Using SIESTA with PBE, we calculate the density of one candidate at a time until one of the 9 crystals of space group Amm2 comes within 0.20 g/cm³ of 5.14 g/cm³. The table below lists the mean atomic mass of each candidate, which is already known.

| candidate | mean atomic mass (u) |
|---|---|
| CoAgO4 | 38.5 |
| TiNbGe2 | 71.5 |
| RbGa3C5 | 39.4 |
| BaSrHf2O6 | 67.8 |
| Hf3Nb5C7N | 68.6 |
| Pd2Pt4Ge3 | 134.6 |
| La2AuSi3Ge3 | 86.3 |
| MgZn3O4 | 35.6 |
| Zn4SeO3 | 48.6 |

Earlier results for crystals of space group Amm2 suggest a trend: a higher mean atomic mass usually comes with a higher density. The choice of candidates follows this trend.

For TiNbGe2, our first candidate, the calculation gives 7.01 g/cm³.

Since we are above the target, we move to a lower mean atomic mass. The candidate is Zn4SeO3 (48.6 u), and it gives 5.38 g/cm³.

A linear estimate from the last two results points to a mean atomic mass near 45.2 u. The closest remaining candidate is RbGa3C5 (39.4 u), which gives 2.78 g/cm³.

After three runs, the search ends without a match. The results so far, together with the rule that guided the search, place the wanted crystal at a mean atomic mass between 39.4 u and 48.6 u, but none of the untried candidates falls in that range. The closest result was that of Zn4SeO3, at 5.38 g/cm³.